# On the biaxial strain in the (001) plane required for a given band gap of SrTiO3 (I4/mcm)

The task is to find the biaxial strain in the (001) plane at which the band gap of SrTiO3 (I4/mcm) reaches 1.962 eV, within 0.010 eV. This is answered by calculations with PBE in VASP 6.6.1. Only the settings -3.6, -2.4, -1.2 and 0 % are available for the runs.

A first run is made at 0 %. It gives 1.879 eV.

The first run, at the extreme setting, gave a value that was too low, which leaves only one direction open. The run at −2.4 % comes next and yields 2.057 eV.

A straight line through the last two runs reaches the target at about −1.1 %. The nearest available setting is −1.2 %, which gives 1.967 eV.

The target is thus met within the tolerance, and the search concludes after three runs.